The question is which of 13 crystals of space group P31m reaches a band gap of 3.9 eV, within 0.2 eV. We answer it by calculating one candidate after the other with LAK in VASP.

Earlier calculations have already provided the volume per atom for all candidates. They are collected in the following table.

| candidate | volume per atom (Å³) |
|---|---|
| Sc6AsN5 | 16.368 |
| Y3Al2InN6 | 15.312 |
| ScAl2In3N6 | 13.902 |
| Mg3Cd3Se5S | 27.799 |
| Al2Ga3InN6 | 11.916 |
| ScAl2Ga3N6 | 11.753 |
| Al2GaB3N6 | 8.480 |
| Ga3B2SbAs3N3 | 15.530 |
| ScAl2B3N6 | 9.008 |
| Li2Al3AgTe6 | 27.867 |
| Al3Ga2InP6 | 21.742 |
| Al6P5N | 18.586 |
| AlGa2B3N6 | 8.664 |

For crystals of space group P31m, earlier results suggest that volume per atom and band gap mostly move in opposite directions. A candidate with a larger volume per atom is therefore likely to have a smaller band gap, and we choose accordingly.

The first candidate is ScAl2In3N6, and its band gap comes out as 1.9 eV.

Since we are below the target, we choose a crystal with a smaller volume per atom. Al2GaB3N6, at 8.480 Å³, gives 4.9 eV.

A straight line through the last two results puts the target at a volume per atom of about 10.287 Å³. Among the crystals left, ScAl2B3N6 comes nearest, with 9.008 Å³, and it gives 4.2 eV.

This is too high, so we turn to a crystal with a larger volume per atom: ScAl2Ga3N6, whose volume per atom is 11.753 Å³. It gives 3.5 eV.

With four runs completed, the search has found nothing, and it is worth seeing why it stops. The rule guiding the search, applied to the results so far, calls for a volume per atom between 9.008 Å³ and 11.753 Å³ when aiming at 3.9 eV. No untried candidate falls between those values. The closest we came was 4.2 eV, for ScAl2B3N6.